Target: a maximum zone-centre phonon frequency without LO shift of 588.96 cm⁻¹, within 10.00 cm⁻¹, from a pool of 15 crystals of the Cu3Au type. Each run covers one candidate, using r2SCAN in the unnamed plane-wave code.

Below, every candidate appears with its known mean atomic mass.

\begin{tabular}{lr}
\hline
candidate & mean atomic mass (u) \\
\hline
AgMo3 & 98.93 \\
NiW3 & 152.55 \\
Zn3Au & 98.28 \\
Al3Pt & 69.01 \\
Fe3Pt & 90.65 \\
Cu3Au & 96.90 \\
TiPt3 & 158.28 \\
VZn3 & 61.77 \\
GaPt3 & 163.74 \\
AlMo3 & 78.71 \\
AlPt3 & 153.06 \\
FeNi3 & 57.98 \\
Ag3Au & 130.15 \\
Li3Cu & 21.09 \\
MnBe3 & 20.49 \\
\hline
\end{tabular}

Earlier results for crystals of the Cu3Au type show that those with a higher mean atomic mass mostly have a lower maximum zone-centre phonon frequency without LO shift. This guides the choice of candidates. We start with GaPt3, which gives 193.67 cm⁻¹. Since the result falls short, the next pick has a lower mean atomic mass: MnBe3 at 20.49 u, yielding 587.04 cm⁻¹. The search is therefore over: this crystal meets 588.96 cm⁻¹.